At what pressure does the band gap of AlGa2InO6 (Cm) reach 2.373 eV, within 0.020 eV? We answer this with PBE calculations in Quantum ESPRESSO 7.5. Runs are limited to 0, 3, 6, 9 and 12 GPa, and no intermediate settings are available.

The initial calculation at 9 GPa yields 2.420 eV. The value exceeds the target. Since one run alone does not indicate the direction, we try 6 GPa next and obtain 2.311 eV. Between the neighbouring settings 6 GPa and 9 GPa the result passes the target of 2.373 eV, but neither of them falls within the tolerance. Of the two, 9 GPa comes closest, with 2.420 eV. Interpolating linearly, the target would be reached at about 7.7 GPa.